### Target transverse speed of sound in crystals that contain tin

We calculate the transverse speed of sound of 16 crystals that contain tin one after the other with SevenNet-0 in SevenNet, until a value lies within 0.100 km/s of 0.697 km/s.

Values of mean nearest-neighbour distance from earlier calculations are available for all candidates and are shown in the following table.

| candidate | mean nearest-neighbour distance (Å) |
|---|---|
| Si7Ge4Sn (Cm) | 2.4096 |
| SnS (rock salt) | 2.9249 |
| Ba4HfSn3O12 (Im-3m) | 2.2681 |
| SnO2 (P4_2/mnm) | 2.0917 |
| Zr10Al3Sn3 (P-62m) | 2.8660 |
| TiSn3Te8 (R-3m) | 2.8548 |
| MgSn3 (Cmmm) | 3.2967 |
| ZnCdGeSnO6 (R3) | 1.9543 |
| BaCaSn2O6 (Amm2) | 2.1732 |
| TiSnS4 (Imma) | 2.4731 |
| NbVSn2O8 (Immm) | 2.0234 |
| LiSn2BiO6 (R3) | 2.1163 |
| FeSnBi2O6 (R3) | 2.1388 |
| NiSnSb2 (R3m) | 2.5299 |
| Sr2HfSnO6 (P4/m) | 2.1944 |
| Ca6SnPbO2 (Fm-3m) | 2.6314 |

For crystals that contain tin, earlier results indicate that the transverse speed of sound is mostly lower where the mean nearest-neighbour distance is larger. The choice of candidates follows this trend.

For ZnCdGeSnO6, the first candidate, the transverse speed of sound comes out at 2.514 km/s. To bring the value down, Ca6SnPbO2 is chosen for its larger mean nearest-neighbour distance of 2.6314 Å. It yields 2.545 km/s. The result for Ca6SnPbO2 moved away from the target, against the rule of thumb, so the mean nearest-neighbour distance is not all that counts. The search continues. Since the value is above the target, the next candidate has a larger mean nearest-neighbour distance: MgSn3 at 3.2967 Å, giving 0.685 km/s. With this result the crystal in question is found, after three runs.